# Matching a wanted band gap within a set of crystals of space group P-3

This brief records a search among 12 crystals of space group P-3 for a band gap of 2.191 eV (tolerance 0.200 eV). Each candidate is calculated in turn with VASP 6.6.1 at the PBEsol level. The table below lists the mean nearest-neighbour distance of each candidate, taken from previous calculations.

| candidate | mean nearest-neighbour distance (Å) |
|---|---|
| K2SnF6 | 2.16 |
| Ba3Si6N2O12 | 1.78 |
| BaAl2Si2O8 | 1.73 |
| K2TeO3 | 2.16 |
| BaLi2MgP2O8 | 1.74 |
| Ta4CN | 2.15 |
| Ba3P6N8O6 | 1.73 |
| Na2SnAs2S6 | 2.43 |
| CsW3Cl9 | 2.49 |
| ThLi2N2 | 2.11 |
| BaIn2Si2O8 | 1.77 |
| BaGa2Si2O8 | 1.74 |

Previous calculations on crystals of space group P-3 show that a smaller band gap is mostly found together with a larger mean nearest-neighbour distance. The next candidate is chosen with this in mind.

The first result, for BaAl2Si2O8, is 4.930 eV. Being too high, the last result points to a larger mean nearest-neighbour distance. ThLi2N2, with 2.11 Å, is calculated next and gives 2.112 eV. This candidate satisfies the target within the tolerance, which completes the search after two runs.